At which biaxial strain in its plane does the density of states near the Fermi level of SrHfTe6 (single layer) come to 0.388 states/eV per atom? The tolerance is 0.006 states/eV per atom. To answer this, I ran revPBE calculations in GPAW. The crystal structures had been relaxed with PBEsol before these calculations. The calculations can only be done at 0, +1, +2 and +4 %.

The first run, at 0 %, gives 0.360 states/eV per atom. The first result, taken at the outermost setting, was under the target. The search can only move one way from there, so +2 % followed, giving 0.415 states/eV per atom.

I drew a straight line through the last two results. It meets the target at about +1.0 %. The nearest setting is +1 %, which gives 0.386 states/eV per atom. The result of 0.386 states/eV per atom is within the tolerance. So the target is reached at +1 %. The search needed three runs.

The table below lists all runs described above, in the order they were made.

```
strain (%)  DOS within 0.2 eV of the Fermi level (states/eV per atom)
0                                                               0.360
2                                                               0.415
1                                                               0.386
```